The goal is the pressure that brings the lattice thermal conductivity at 300 K of ZnAl2O4 (spinel) to 25.38 W/(m K), with a tolerance of 0.50 W/(m K). The runs use PET-OMat-S in UPET. The available runs cover 0, 3, 6 and 12 GPa and no other settings.

The search begins at 0 GPa, with a result of 22.84 W/(m K).

The opening run at the extreme setting falls short of the target. This leaves settings on one side only, and 3 GPa comes next, with a result of 25.49 W/(m K). That is within the tolerance, which ends the search after two runs.